Matching a desired band gap within crystals of space group P31m that contain nitrogen

Which of 10 crystals of space group P31m that contain nitrogen has a band gap of 1.513 eV, within 0.080 eV? Candidates are calculated one at a time with HSE06 in VASP 6.6.1. The crystal structures had been relaxed beforehand with a different method, r2SCAN.

The mean atomic mass of each candidate is already known and is listed below.

<table>
<tr><th>candidate</th><th>mean atomic mass (u)</th></tr>
<tr><td>In6P5N</td><td>71.48</td></tr>
<tr><td>In6As5N</td><td>89.79</td></tr>
<tr><td>Mg3Si2GeN6</td><td>23.81</td></tr>
<tr><td>In6AsN5</td><td>69.49</td></tr>
<tr><td>ScIn5N6</td><td>58.59</td></tr>
<tr><td>Ta2NbCr3N6</td><td>57.90</td></tr>
<tr><td>In6Sb5N</td><td>109.31</td></tr>
<tr><td>Al6As5N</td><td>45.88</td></tr>
<tr><td>Sc3Al3In5BN12</td><td>40.37</td></tr>
<tr><td>Al3B3SbP2N3</td><td>28.26</td></tr>
</table>

Earlier results are available for crystals of space group P31m that contain nitrogen. They show that the band gap mostly falls as the mean atomic mass rises, so a higher mean atomic mass points to a smaller band gap. This guides the selection.

The search starts with In6P5N, which gives 0.727 eV.

Since the value is too low, Al6As5N is taken next for its lower mean atomic mass of 45.88 u. The result is 1.562 eV.

This value is within the tolerance. The search ends with this crystal, after two runs.